The question is which of 8 crystals of space group P-62m reaches a minimum optical phonon frequency of 116.3 cm⁻¹ within 3.0 cm⁻¹. Calculations with PET-OMat-S in UPET address one candidate at a time. The table below lists the bulk modulus of every candidate, taken from earlier calculations.

| candidate | bulk modulus (GPa) |
|---|---|
| ScAuP | 106.2 |
| ZrRuC | 229.3 |
| Hf6Sn2B | 116.7 |
| Ba2NaLiP2 | 33.9 |
| ZrHfAl2Fe2 | 134.8 |
| Ti6Sn2B | 115.3 |
| Zr6Sn2B | 110.1 |
| Mn3Co3AsP2 | 168.4 |

Among crystals of space group P-62m, a higher bulk modulus mostly goes with a higher minimum optical phonon frequency, according to earlier results. The search uses this. The search begins with ScAuP, which gives 41.4 cm⁻¹. The value is too low. ZrRuC, with a higher bulk modulus of 229.3 GPa, comes next and gives 147.4 cm⁻¹. Above target. Mn3Co3AsP2, whose bulk modulus is lower at 168.4 GPa, gives 127.8 cm⁻¹. From a straight line through the last two points, the target corresponds to a bulk modulus of about 132.7 GPa. ZrHfAl2Fe2, at 134.8 GPa, comes nearest among those left and yields 69.2 cm⁻¹. In total, four runs were made. The wanted bulk modulus was expected between 134.8 GPa and 168.4 GPa, judging by the results and the rule that directed the search. The untried candidates all lie outside this range. The closest result belongs to Mn3Co3AsP2: 127.8 cm⁻¹.